Question: which of 10 crystals of four elements has a mean nearest-neighbour distance of 2.653 Å, within 0.030 Å? The mean nearest-neighbour distance is calculated for one candidate at a time with PET-MAD-S 1.6 in UPET 0.3.1. Known values of mean atomic mass for all candidates are given in the following table.

```
candidate           mean atomic mass (u)
AlGa3PN3 (P3m1)                    38.64
YSc3Al2N6 (Cm)                     30.15
TiNb2MoN4 (P-6m2)                  48.21
K2ZrWS6 (P4/mmm)                   54.56
RbKAl2F8 (Cmmm)                    27.54
ZrHfTi6N8 (P2/m)                   41.81
Na2SbPN4 (I-4)                     31.84
Ag2HgSiTe4 (I-42m)                119.35
Hf2Mo2C3N (R3m)                    74.87
AlB3SbP3 (Amm2)                    34.26
```

Among crystals of four elements, a higher mean atomic mass has mostly gone with a larger mean nearest-neighbour distance in earlier results, and the search uses this as a guide. Run 1: K2ZrWS6, with 2.597 Å. Next, Hf2Mo2C3N, picked for its higher mean atomic mass of 74.87 u because the last value was too low. It returns 2.206 Å. Contrary to the trend, Hf2Mo2C3N moves the result away from the target. The search proceeds with mean atomic mass as a rough guide only. With the result too low, the search moves to Ag2HgSiTe4, whose mean atomic mass is 119.35 u, a higher value. It yields 2.646 Å. At 2.646 Å, Ag2HgSiTe4 satisfies the target in three runs.